For Cd5TeS4 (R3m), the strain along [0001] under uniaxial stress is sought at which the uniaxial stress equals 1.4 GPa within a tolerance of 0.1 GPa. The calculations use Stillinger-Weber in LAMMPS. At settings other than -1.5, -0.75, +0.75 and +1.5 %, no runs could be done.

At +0.75 %, the first calculation yields 0.7 GPa. It is known that more stretching needs more tensile stress. With the current value too low, the search therefore moves to +1.5 %, where the result is 1.4 GPa. This lies within the tolerance, and the search ends after two runs.